Our task is to find, among 13 crystals of space group I-42d, a crystal whose electronic permittivity is 6.17, within 0.20. We use PBEsol in VASP and calculate one candidate after another. Each candidate's minimum direct gap is known from earlier calculations, as shown in this table:

| candidate | minimum direct gap (eV) |
|---|---|
| SnS2 | 1.8 |
| NaBO2 | 6.3 |
| CaLa2S4 | 2.0 |
| LiGaSe2 | 2.1 |
| NaAlTe2 | 2.1 |
| Mg2TiO4 | 4.3 |
| LiGaS2 | 3.0 |
| LiGaTe2 | 1.7 |
| InAlN2 | 1.4 |
| AlCuS2 | 1.8 |
| ZnCN2 | 3.9 |
| CdCN2 | 2.9 |
| Al2AsP | 1.4 |

To choose well, we use what earlier results show for crystals of space group I-42d, namely that a larger minimum direct gap mostly comes with a lower electronic permittivity. For Al2AsP, the first one we try, the electronic permittivity is 8.93. That is too high, so next we try a crystal with a larger minimum direct gap: ZnCN2, whose minimum direct gap is 3.9 eV. It gives 3.68. If we draw a straight line through the last two results, the target falls at a minimum direct gap of about 2.7 eV. The closest remaining candidate is CdCN2 (2.9 eV), which gives 3.48. Here the rule of thumb fails, since CdCN2 gives a value further from the target. The minimum direct gap is not all that matters, so we keep searching. To bring the value up, we go to a crystal with a smaller minimum direct gap: LiGaTe2, at 1.7 eV. This gives 7.58. The value is above the target. We move to a larger minimum direct gap and pick LiGaSe2, with 2.1 eV, which gives 5.99. So this is the crystal we were looking for, and the search stops here after five runs.